The density of ZrWSe5 (I4mm) was to be brought to 4.2 g/cm³, within 0.1 g/cm³, by choosing the pressure. Each run used PBE in CP2K. Runs were possible only at 0, 1.5, 3 and 6 GPa.

The first run, at 0 GPa, gave 3.8 g/cm³. The value so far was too low. Since pressure raises the density, the next run used 3 GPa, which gave 4.2 g/cm³. This was within the tolerance, and the search for 4.2 g/cm³ ended after two runs.